Goal: a formation energy of -0.468 eV/atom, within 0.050 eV/atom. Candidates: 11 crystals of space group Cm that contain nitrogen. Method: r2SCAN in the unnamed plane-wave code, one candidate per run.

From earlier calculations, the volume per atom of each candidate is known:

\begin{tabular}{lr}
\hline
candidate & volume per atom (Å³) \\
\hline
ZrHfTi3MoN6 & 10.43 \\
Hf2Ti3TaN6 & 10.46 \\
AlGa2InAs3N & 20.65 \\
AlGa5As3P2N & 19.53 \\
Al2GaIn3N6 & 13.09 \\
Y2ScAlN4 & 12.55 \\
Y2ScGaN4 & 12.81 \\
YGaIn2N4 & 15.13 \\
Ta3Nb4VC2N6 & 10.71 \\
TiW2CN2 & 10.03 \\
Y2ScInN4 & 13.38 \\
\hline
\end{tabular}

For crystals of space group Cm that contain nitrogen, a larger volume per atom mostly means a higher formation energy. We use this to choose the next candidate.

First candidate: Al2GaIn3N6. Result: -0.583 eV/atom. The result is below the target. Next: a crystal with a larger volume per atom, namely Y2ScInN4 (13.38 Å³). Result: -1.475 eV/atom. Y2ScInN4 breaks the rule of thumb. Its result moved away from the target. Clearly volume per atom is not the only factor. We go on. Since the result is too low, we choose a crystal with a larger volume per atom. This is AlGa2InAs3N, at 20.65 Å³. Its result is -0.390 eV/atom. A straight line through the last two results reaches the target at a volume per atom near 20.13 Å³. The closest candidate still left is AlGa5As3P2N (19.53 Å³), which gives -0.437 eV/atom. The result is within the tolerance of the target. We have found the crystal.